**Finding the strain along [0001] under uniaxial stress that gives Co2Ir (CdI2 type) the wanted maximum atomic spin moment**

The task is to find out at which strain along [0001] under uniaxial stress the maximum atomic spin moment of Co2Ir (CdI2 type) equals 1.724 μB, within 0.006 μB, using calculations with PBE in FLEUR. The crystal structures themselves come from an earlier relaxation with PBEsol, a separate method. For this question, the runs are limited to -2.4, -1.2, 0, +1.2 and +2.4 %. Other settings cannot be computed here.

The first run, at 0 %, gives 1.682 μB. Since the value is too low and we do not yet know which way to go, we add a run at +2.4 %, which gives 1.739 μB. Between 0 % and +2.4 % the value passes the target, so we run at +1.2 % next and get 1.711 μB. So the search ends without a match. The target, 1.724 μB, lies between the results of the neighbouring settings +1.2 % and +2.4 %, and neither is close enough. Of the two, +1.2 % comes closest with 1.711 μB. If we join the two results with a straight line, it crosses the target at about +1.8 %.